# The thickness of a film with (010) faces that gives BaGa2As2 (P2_1/c) a chosen surface energy

At what thickness of a film with (010) faces does the surface energy of BaGa2As2 (P2_1/c) come to 0.735 J/m², within a tolerance of 0.004 J/m²? Calculations with PBE in GPAW 26.7.0 are used to find out. Calculations for this entry are available only at 5.1, 10.1, 15.2 and 20.2 Å.

The first run, at 15.2 Å, gives 0.748 J/m². This is too high, and since a single run does not show which way to go, a second one is made at 5.1 Å, giving 0.579 J/m². Since the target falls between the values found at 5.1 Å and at 15.2 Å, 10.1 Å is tried next. It gives 0.737 J/m². The result lies within the allowed deviation from the target, so the search ends after three runs.